The search covers 13 crystals of two elements, looking for a shear modulus of 44.0 GPa give or take 4.0 GPa. Each candidate is calculated in turn, with PBE+D3(BJ) in VASP.

Each candidate has a known volume per atom from earlier calculations. They are as follows.

| candidate | structure | volume per atom (Å³) |
|---|---|---|
| SnO2 | P4_2/mnm | 12.410 |
| SiO2 | I4/mcm | 12.811 |
| PtAs2 | Pa-3 | 17.928 |
| GaN | wurtzite | 11.518 |
| MgCl2 | CdI2 type | 22.070 |
| WO2 | rutile | 11.171 |
| SiO2 | P3_221 | 12.660 |
| GaSe | P6_3mc | 24.474 |
| AlAs | wurtzite | 22.773 |
| MoS2 | R-3m | 16.852 |
| AlP | R-3m | 20.782 |
| GaTe | P6_3/mmc | 29.928 |
| Bi2Se3 | R-3m | 28.233 |

Earlier results for crystals of two elements show that those with a larger volume per atom mostly have a lower shear modulus. This guides the choice here, though the rule is drawn from crystals of two elements only.

MgCl2 is calculated first and gives 12.9 GPa. Too low. The next candidate should have a smaller volume per atom, so MoS2 (16.852 Å³) is tried. It gives 50.0 GPa. Linear estimate from the last two results: a volume per atom of about 17.696 Å³. The closest remaining candidate is PtAs2, at 17.928 Å³. It gives 90.5 GPa. The result for PtAs2 moved away from the target, against the rule of thumb. So volume per atom is not all that counts. The search continues. Since the value is too high, AlP is chosen for its larger volume per atom of 20.782 Å³. Its result is 43.5 GPa. Having found the crystal that meets the target, the search stops after four runs.